**Which of the crystals of two elements has the wanted density**

We search 12 crystals of two elements for one with a density of 4.42 g/cm³, within 0.50 g/cm³. Each candidate is calculated separately with PET-OMAD-S in UPET 0.3.1.

Each candidate's mean atomic mass is given here:

| candidate | structure | mean atomic mass (u) |
|---|---|---|
| GeS | rock salt | 52.34 |
| GeSb | rock salt | 97.19 |
| WMo | P2/m | 139.90 |
| MoN | NiAs type | 54.98 |
| Rh3Sb | Cu3Au type | 107.62 |
| NaS | zinc blende | 27.52 |
| InNi | CsCl type | 86.76 |
| RhIr | P4/nmm | 147.56 |
| Al2Mo | Fmmm | 49.97 |
| Ta5V | P2/m | 159.28 |
| AlN | wurtzite | 20.49 |
| Si3Ge | Cc | 39.22 |

We use a trend from earlier results for crystals of two elements: where the mean atomic mass is higher, the density is mostly higher. The search begins with AlN. The result is 3.25 g/cm³. The value is below the target. We move to a higher mean atomic mass and try NaS (27.52 u), which gives 1.51 g/cm³. Against the rule of thumb, NaS moves away from the target. The mean atomic mass is not all that matters. Since the result is too low, the next candidate has a higher mean atomic mass: GeS, at 52.34 u, giving 4.57 g/cm³. This crystal fits, and the search is done after three runs.